Pressure and the lattice parameter c of CaMgTe2Se8 (I-4)

We seek the pressure at which CaMgTe2Se8 (I-4) has a lattice parameter c of 15.300 Å, within 0.040 Å. The answer comes from PBEsol calculations in SIESTA 5.4.2. The calculations can be done at 0, 2, 4 and 8 GPa only.

At 0 GPa, the first run yields 15.560 Å. The current result is too high. Because pressure usually shortens the lattice parameters, the search turned to 2 GPa, which gave 15.280 Å. This is close enough to the target of 15.300 Å. The search stops here. Between the runs, the value should equal 15.300 Å at about 1.86 GPa.